# A worked search: the longitudinal speed of sound of crystals of space group C2/m that contain platinum

Which of 11 crystals of space group C2/m that contain platinum had a longitudinal speed of sound of 4.7 km/s, within 0.1 km/s? To find out, we calculated the longitudinal speed of sound of one candidate at a time, using SevenNet-l3i5 in SevenNet 0.13.0. For every candidate, the mean atomic mass was known in advance. It is given in the table below.

```
candidate  mean atomic mass (u)
Cu2PdPt                  107.15
Ni5Pt                     81.42
MgHf4Pt                  155.56
Sr2PtSeO6                 54.53
Hf4ZnPt                  162.40
Fe9CoPt2                  79.31
AgPt2Ir                  172.56
Sr2PtSO6                  49.84
NiPt2Ir2                 166.66
CoNi2Pt3                 126.93
Ni2PdPt                  104.72
```

Our choice was guided by earlier results for crystals of space group C2/m that contain platinum. In those, a higher mean atomic mass had mostly come with a lower longitudinal speed of sound. We began with AgPt2Ir and obtained a longitudinal speed of sound of 3.6 km/s. We were below the target. Following the rule of thumb, we tried Ni5Pt, whose mean atomic mass of 81.42 u is lower. The result was 5.1 km/s. A straight line through the last two results gave about 105.72 u for the mean atomic mass we needed. The closest candidate still available was Ni2PdPt, at 104.72 u, and it gave 4.7 km/s. Its result fell within the tolerance of the target, and we ended the search after three runs.